### Point defects in crystals that contain indium: screening by change in volume per atom

Which of these 10 point defects in crystals that contain indium reaches a change in volume per atom of 1.0 % within 0.2 %? Running them in turn with GFN1-xTB in tblite.

Distance to the site's neighbours of the candidates, from earlier calculations:

| candidate | crystal structure | defect | mean distance to neighbours (Å) |
|---|---|---|---|
| In6AsP5 | C222 | Zn-doped, cell of 24 atoms | 2.5195 |
| GaInAsP | P3m1 | 12.5% Hg | 2.5700 |
| Ga2In2AsP3 | R3m | Se-doped, cell of 32 atoms | 2.6102 |
| AlIn2AsP2 | P3m1 | Te-doped, cell of 24 atoms | 2.8413 |
| Al2GaIn2P5 | R3m | Sb-doped, cell of 30 atoms | 2.6276 |
| GaIn2As3 | P3m1 | 16.7% Ge | 2.5259 |
| GaIn3P4 | R3m | Pb-doped, cell of 32 atoms | 2.6247 |
| In5As3P2 | R3m | C-doped, cell of 30 atoms | 2.2973 |
| GaInP2 | R3m | 14.3% Pb, +1.5% biaxial strain in the (0001) plane | 2.6952 |
| Ga5InBAs7 | R3m | 20% Be | 2.3042 |

We pick using a trend seen before in point defects in crystals that contain indium. Those with a larger distance to the site's neighbours mostly have a larger change in volume per atom. The trend is not assumed beyond point defects in crystals that contain indium.

C-doped In5As3P2 first. Result: -3.1 %. Under target, so larger distance to the site's neighbours next. Candidate GaInAsP with 12.5% Hg, distance to the site's neighbours 2.5700 Å. Result: -0.1 %. Linear estimate for distance to the site's neighbours: 2.6700 Å. GaInP2 with 14.3% Pb is closest among those left, with 2.6952 Å. Value 1.0 %. This crystal is the one we wanted. Search done after three runs.